### Which thickness of a film with (100) faces gives WO3 (P4/ncc) the wanted electron affinity

We searched for the thickness of a film with (100) faces that gave WO3 (P4/ncc) an electron affinity of 5.54 eV, within 0.10 eV. The calculations used r2SCAN+rVV10 in the unnamed plane-wave code. Runs were possible only at 5.2, 7.9, 10.5 and 13.1 Å.

A first run at 7.9 Å came out at 6.50 eV. This was too high. With one run only, the direction was unknown. A run at 5.2 Å gave 5.52 eV. This was within the tolerance. The search stopped.